We have 11 crystals that contain titanium and want the one whose elastic constant C33 is 359 GPa, give or take 10 GPa. Each candidate is calculated separately with PET-OMat-S in UPET 0.3.1. Previous calculations have already provided the formation energy of all candidates, as shown here:

| candidate | structure | formation energy (eV/atom) |
|---|---|---|
| Ti2AlRh | P4/mmm | -0.530 |
| Ti4NiP | P4/mcc | -0.627 |
| TiAl2Co4W | P4/mmm | -0.333 |
| Ti3Co4Pt | R-3m | -0.457 |
| TiTa2AlCo8 | P3m1 | -0.272 |
| ZrTi2CN2 | I4mm | -1.482 |
| ZrTi4V2N7 | R3m | -1.541 |
| HfTiMoN3 | P3m1 | -1.248 |
| Ti5Al10Co | P4mm | -0.409 |
| Ti3NbCu2 | P4/mmm | -0.026 |
| Ti2SiN | R-3m | -1.141 |

A rule of thumb from earlier work on crystals that contain titanium: where the formation energy is higher, the elastic constant C33 is mostly lower. This guides the choice here.

The first candidate is Ti3NbCu2, and its elastic constant C33 comes out at 147 GPa.

Too low. A lower formation energy should help, so Ti2SiN is next, with a formation energy of -1.141 eV/atom, and it gives 265 GPa.

The result is below the target, so I moved to a crystal with a lower formation energy, namely ZrTi4V2N7 (-1.541 eV/atom). That gives 422 GPa.

Drawing a straight line through the last two points, the target sits near a formation energy of -1.380 eV/atom. The closest remaining crystal is ZrTi2CN2, at -1.482 eV/atom, which gives 436 GPa.

With ZrTi2CN2 the value went the wrong way, which shows that the formation energy is not the only factor. To bring the value down, the next candidate needs a higher formation energy. That is HfTiMoN3, with -1.248 eV/atom, which gives 357 GPa.

So this crystal is the one, found after five runs.